### Choosing among crystals of space group Pm-3m that contain oxygen to match a set lattice parameter a

The question here is which of 11 crystals of space group Pm-3m that contain oxygen has a lattice parameter a of 6.404 Å, to within 0.090 Å. We calculate the lattice parameter a for one candidate at a time with PBEsol in GPAW. The mean atomic mass of all candidates is already available, as shown in the following table.

| candidate | mean atomic mass (u) |
|---|---|
| MgZn3O4 | 36 |
| Sr3ZnO4 | 49 |
| Ca3ZnO4 | 31 |
| Mg3ZnO4 | 25 |
| Zn3CdO4 | 47 |
| Mg4SeO3 | 28 |
| Ba4Se3O | 100 |
| K3BrO | 43 |
| Sr4Te3O | 94 |
| Sr3MgO4 | 44 |
| Zr3SnO8 | 43 |

The choice is guided by earlier results for crystals of space group Pm-3m that contain oxygen, in which candidates with a higher mean atomic mass mostly have a larger lattice parameter a.

1. The first candidate is Mg3ZnO4, and its lattice parameter a comes out as 4.231 Å.
2. This is below the target, so we move to a crystal with a higher mean atomic mass, namely Ba4Se3O (100 u), which gives 6.393 Å.

The result meets the target of 6.404 Å, so this is the crystal we wanted.